Search over strain along [111] under uniaxial stress for a set band gap in ZnTe (zinc blende)

For ZnTe (zinc blende), the question is which strain along [111] under uniaxial stress gives a band gap of 1.21 eV, to within 0.01 eV. It is answered with PBEsol calculations in Quantum ESPRESSO 7.5. The choice of setting is confined to 0, +1, +2 and +3 %.

The first run, at +3 %, gives 1.08 eV.
Because the opening run sat at an extreme of the range and fell short, the search can move in one direction only. +1 % is next and yields 1.21 eV.
That is close enough to 1.21 eV, and the search finishes here.